The target is a volume per atom of 9.99 Å³ for Ti2CN (P4/mmm), within 0.02 Å³. The corresponding biaxial strain in the (001) plane is located by a sequence of MACE-MPA-0 calculations in MACE 0.3.16. Calculations can be carried out only at 0, +1, +2 and +3 %.

The search begins at 0 %, where the value is 9.84 Å³.

The current value is too low. It is known that stretching a crystal usually gives it more volume. The search therefore moves to +2 %, which yields 10.15 Å³.

The straight line through the two most recent results meets the target at roughly +1.0 %. At +1 %, the nearest setting that can be used, the calculation gives 10.00 Å³.

This value meets the target of 9.99 Å³ within the tolerance, and no further run is needed.